# Choice of share of Te replaced by S for a target mean nearest-neighbour distance of CdCu2SnTe4 (I-42m)

The mean nearest-neighbour distance of CdCu2SnTe4 (I-42m) should reach 2.33 Å, within 0.01 Å. The share of Te replaced by S needed for this is found by PET-OMAD-S calculations in UPET 0.3.1. Only the settings 0, 12.5, 50, 75 and 100 % are accessible to the calculations.

At 0 %, the first run yields 2.62 Å. With the value of the first run too high at the extreme setting, the search can proceed in one direction only. It continues with 12.5 %, giving 2.53 Å. A straight line through the last two runs reaches the target at about 40 %. The nearest available setting, 50 %, gives 2.42 Å. By linear estimate from the last two runs, the target lies at about 81 %. The run at 75 %, the nearest setting available, gives 2.37 Å. A straight line through the two latest results meets the target near 95 %, so 100 % is run next. It gives 2.33 Å. The result is within tolerance, which ends the search after five runs.